Of 9 crystals that contain sodium, which reaches a band gap of 5.26 eV (tolerance 0.10 eV)? Each candidate is calculated in turn with B3LYP in Quantum ESPRESSO 7.5. The structures used here were first relaxed with PBEsol.

Each candidate's mean atomic mass is already available:

| candidate | mean atomic mass (u) |
|---|---|
| Na2CdS2 (Ibam) | 45 |
| NaLiH2 (P4/mmm) | 8 |
| Na4ZnCdS4 (I222) | 40 |
| Na2S (antifluorite) | 26 |
| NaH (rock salt) | 12 |
| NaLi3H4 (Pm-3m) | 6 |
| Na2NbVO6 (Fm-3m) | 29 |
| Na3LiH4 (Pm-3m) | 10 |
| Na2ZnS2 (Ibam) | 35 |

For crystals that contain sodium, mean atomic mass and band gap have mostly moved in opposite directions in earlier results: a higher mean atomic mass, a smaller band gap. Candidates are picked accordingly.

First candidate: Na2S, with a band gap of 3.98 eV.

Being below the target, this result points to a crystal with a lower mean atomic mass. Na3LiH4, whose mean atomic mass is 10 u, gives 5.34 eV.

This crystal is the one sought. Search complete.